# Searching among crystals of three elements for a given Young's modulus

With PBEsol in GPAW, the Young's modulus of 10 crystals of three elements is calculated in turn to find one within 4 GPa of 33 GPa. For each candidate, the volume per atom is known from earlier calculations:

```
candidate	volume per atom (Å³)
K2GeF6 (P-3m1)	14.18
VInC2 (R3m)	13.63
TiAl2Pt (P3m1)	15.54
LiHgAs (half-Heusler)	20.70
CsGaCl3 (Fm-3m)	27.68
CuAgS (Cmcm)	17.75
Al4As3P (I-42m)	22.32
GaIn2Sb3 (Imm2)	32.27
HfSnO4 (Cmmm)	12.36
Cs2NaF3 (P-3m1)	21.33
```

In earlier results for crystals of three elements, volume per atom and Young's modulus mostly move in opposite directions, a larger volume per atom coming with lower values of Young's modulus. The next candidate is chosen accordingly.

The search starts with VInC2: 127 GPa.

This is above the target. A candidate with a larger volume per atom should help, and Al4As3P has one, at 22.32 Å³. Its result is 104 GPa.

This is more than the target, which points toward a larger volume per atom. CsGaCl3, with 27.68 Å³, gives 33 GPa.

That meets the target of 33 GPa, and the search stops after three runs.